At which biaxial strain in the (001) plane does the band gap of SnSiO4 (P-42_1m) come to 1.482 eV? The tolerance is 0.007 eV. Runs are done with PBE+D3 in SIESTA. Relaxation of the structures preceded these runs and used PBE. Calculations can be done for -0.75, 0, +0.75 and +1.5 % and for no other settings.

Run 1, at 0 %: 1.527 eV. This is too high. One run does not show which way to go, so a second run is made at -0.75 %. It gives 1.583 eV.

The last two points on a straight line give about +0.60 % for the target. The run goes to +0.75 %, the nearest option, and gives 1.477 eV. This is within the tolerance. The search ends here.

Here are the runs, in the order in which they were done.

```
strain (%)  band gap (eV)
0                   1.527
-0.75               1.583
0.75                1.477
```